# Finding the shear strain between [001] and [110] that gives SiC (zinc blende) a chosen band gap

The task is to find the shear strain between [001] and [110] at which SiC (zinc blende) has a band gap of 1.21 eV, within 0.01 eV. The calculations use PBE in VASP. Runs are possible only at 0, +1.5, +3 and +4.5 %.

The search begins at 0 %, which gives 1.37 eV.
The first run used an end setting. Its result is too high. So the remaining candidates all lie on one side. The run at +1.5 % comes next. It yields 1.29 eV.
A linear estimate from the last two runs puts the target at about +3.0 %. The closest setting on offer is +3 %. It gives 1.20 eV.
This is within the tolerance. The search ends.